# Finding the pressure that gives Ga3Au (Pm-3n) a chosen lattice parameter a

Which pressure yields a lattice parameter a of 5.2973 Å (within 0.0100 Å) for Ga3Au (Pm-3n)? We answer with PBE calculations in the unnamed plane-wave code. Runs are possible at 0, 2.5, 5 and 10 GPa, and at no other setting.

The search begins at 2.5 GPa, which gives 5.2352 Å. We know that pressure usually shortens the lattice parameters. With the current value too low, this points to 0 GPa, which yields 5.3032 Å.

We accept this result, since it falls within the tolerance around the target 5.2973 Å. The search ends after two runs. An interpolation between the runs gives about 0.22 GPa for exactly 5.2973 Å.